Among 16 films with (11-20) faces, I looked for one with an ionisation energy of 5.1 eV (within 0.1 eV), calculating the candidates one after another with HSE06 in the unnamed plane-wave code. These calculations start from structures that had already been relaxed with PBEsol.

Here are the values of band gap for the candidates, all from earlier calculations:

\begin{tabular}{lrrr}
\hline
candidate & crystal structure & film & band gap (eV) \\
\hline
Si2Ge(11-20) & P3m1 & 3.9 Å, H-capped & 2.9 \\
MgZn4Se4S(11-20) & R3m & 8.0 Å & 3.2 \\
CsVBr3(11-20) & P6\_3/mmc & 14.9 Å & 2.5 \\
Cs2TiBr3Cl3(11-20) & R3m & 7.4 Å & 3.1 \\
MgZnBeP2(11-20) & – & 8 Å, Be at the surface & 1.9 \\
In2AsP(11-20) & R3m & 10.6 Å & 1.5 \\
Al2GaSb3(11-20) & P3m1 & 10.9 Å & 1.0 \\
CdPbSeS(11-20) & R3m & 10.4 Å & 2.3 \\
La2MgHfSO5(11-20) & – & 11 Å, S at the surface & 4.2 \\
GaAgBrN(11-20) & R3m & 8.3 Å & 1.7 \\
GaIn3AsN3(11-20) & P3m1 & 7.1 Å & 0.2 \\
GaIn3N4(11-20) & R3m & 8.6 Å & 1.3 \\
Cd5TeSeS3(11-20) & R3m & 8.5 Å & 2.3 \\
Y2ScGaN4(11-20) & R3m & 6.6 Å & 2.0 \\
Hg5Ge3Pb2S5(11-20) & – & 9 Å, Pb at the surface & 0.9 \\
B2PN(11-20) & P3m1 & 7.2 Å & 1.8 \\
\hline
\end{tabular}

Among films with (11-20) faces, earlier results indicate that a larger band gap usually goes with a higher ionisation energy. That trend is used to guide the search.

The first candidate is In2AsP(11-20), and its ionisation energy comes out at 5.4 eV.

That is too high, so the next candidate should have a band gap that is smaller: GaIn3N4(11-20), with 1.3 eV. It gives 5.8 eV.

The result for GaIn3N4(11-20) moved away from the target, against the rule of thumb, so the band gap is evidently not all that matters. The search continues regardless. As the result lies above the target, the search continues with Hg5Ge3Pb2S5(11-20), where the band gap is smaller at 0.9 eV, and obtains 4.3 eV.

From a straight line through the last two points, the target should lie at a band gap of around 1.1 eV. Al2GaSb3(11-20), at 1.0 eV, is the closest of those left and gives 5.1 eV.

This is the crystal we were looking for, so the search stops here.